A chosen density of states near the Fermi level sought among films that contain gold

Target: a density of states near the Fermi level of 0.26 states/eV per atom within 0.01 states/eV per atom, among 8 films that contain gold. Each candidate is calculated in turn with r2SCAN in GPAW 26.7.0.

Each candidate's mean nearest-neighbour distance is already known from earlier calculations:

| candidate | crystal structure | film | mean nearest-neighbour distance (Å) |
|---|---|---|---|
| Li2AgAu2(0001) | – | 12 Å, Li at the surface | 2.664 |
| Ag5Au4(110) | I4/mmm | 12.2 Å | 2.886 |
| AgAu2Pd2(0001) | – | 12 Å, Pd at the surface | 2.843 |
| Cu2AgAu2(0001) | – | 12 Å, Cu at the surface | 2.704 |
| Ag3Au2(0001) | – | 12 Å, Ag at the surface | 2.879 |
| Ga2Au(111) | antifluorite | 7.0 Å | 2.618 |
| Al2Au(111) | antifluorite | 13.9 Å | 2.582 |
| AgAu2(0001) | CdI2 type | 14.1 Å | 2.903 |

The search is guided by earlier results for films that contain gold: where the mean nearest-neighbour distance is larger, the density of states near the Fermi level is mostly lower.

Starting with Cu2AgAu2(0001): density of states near the Fermi level 0.30 states/eV per atom. The result is too high, which points to a larger mean nearest-neighbour distance. The next candidate is therefore AgAu2Pd2(0001), with a mean nearest-neighbour distance of 2.843 Å, and it gives 0.52 states/eV per atom. Contrary to the rule of thumb, AgAu2Pd2(0001) moved the result away from the target. Something besides mean nearest-neighbour distance matters here. The search goes on. Since the last result is too high, AgAu2(0001) is chosen next for its larger mean nearest-neighbour distance of 2.903 Å. The calculation gives 0.26 states/eV per atom. Match found after three runs: this crystal meets 0.26 states/eV per atom within tolerance.